Tuning of the minimum direct gap of CdSnO3 (R32) by biaxial strain in the (11-20) plane

At which biaxial strain in the (11-20) plane does the minimum direct gap of CdSnO3 (R32) come to 0.53 eV, within 0.01 eV? This is answered by PBEsol calculations carried out in VASP 6.6.1. Calculations can be carried out only at -1.6, -0.8, 0, +0.8 and +1.6 %.

Starting at 0 %, the result is 0.59 eV. The value is too high. To find which way to go, a run at +1.6 % is made, giving 0.48 eV. A straight line through the last two runs reaches the target at about +0.87 %. The nearest available setting is +0.8 %, which gives 0.53 eV. Since the target is reached within the tolerance, the search is complete.